Which of these 8 crystals of space group Cmmm that contain nickel reaches a transverse speed of sound of 2.07 km/s, to within 0.03 km/s? To find out, we run PET-OMat-S calculations in UPET 0.3.1, one crystal after another. To guide the choice, here is the known mean atomic mass of each candidate.

\begin{tabular}{lr}
\hline
candidate & mean atomic mass (u) \\
\hline
LiY2MgNi & 54 \\
In3Ni2Cu & 88 \\
Ti2Al2CoNiRh2 & 59 \\
Co2NiRuSi8 & 42 \\
In3Ni2Au & 110 \\
In3Ni2Ag & 95 \\
Ca2NiH4 & 20 \\
Zr2ZnInNi & 84 \\
\hline
\end{tabular}

Among crystals of space group Cmmm that contain nickel, a higher mean atomic mass has mostly gone with a lower transverse speed of sound in earlier results, and the search uses this to choose candidates.

First up is Ti2Al2CoNiRh2. The calculation gives a transverse speed of sound of 2.88 km/s. We need to come down, so we try In3Ni2Au, whose mean atomic mass of 110 u is higher. The calculation gives 1.95 km/s. Drawing a straight line through the two latest results, we expect the target near a mean atomic mass of 103 u. The closest remaining candidate is In3Ni2Ag (95 u), which gives 2.06 km/s. The result lies within the tolerance, which makes this crystal the answer.